This entry looks for a mean nearest-neighbour distance of 1.81 Å, to within 0.03 Å, among 10 crystals of space group I-4, calculating one candidate at a time with PET-OMat-S in UPET 0.3.1. The mean atomic mass of each candidate is already known and is listed below.

| candidate | mean atomic mass (u) |
|---|---|
| HfV2SiO8 | 36 |
| Si9Pb | 46 |
| MgCu2SnS4 | 50 |
| BeCu2SnSe4 | 71 |
| CuAgHgSiTe4 | 114 |
| NaGa2AgTe4 | 98 |
| In2HgSe4 | 107 |
| CdCuGe2P4 | 56 |
| Zr2HfSiO8 | 43 |
| CdCuAgSiTe4 | 103 |

Among crystals of space group I-4, a higher mean atomic mass has mostly gone with a larger mean nearest-neighbour distance in earlier results, so the choice is made with that in mind.

In2HgSe4 is calculated first and gives 2.65 Å.

Too high. Next is HfV2SiO8, which has a lower mean atomic mass (36 u), giving 1.80 Å.

This is the crystal we were looking for, so the search stops here.